Finding the biaxial strain in the (001) plane that gives TaW6Mo (P2/m) a target in-plane stress

Calculations with PBE, done in CP2K 2026.2, are used to find the biaxial strain in the (001) plane at which the in-plane stress of TaW6Mo (P2/m) comes to 4.404 GPa, within a tolerance of 1.000 GPa. For reference, the available settings are -2, -1, +1 and +2 %, and no others.

We begin at −2 %, which gives −10.421 GPa. The current value is too low. From physics, more stretching needs more tensile stress, so the search steps to +1 %. This gives 4.676 GPa. With this, the target of 4.404 GPa is reached within the tolerance, and no further runs are needed.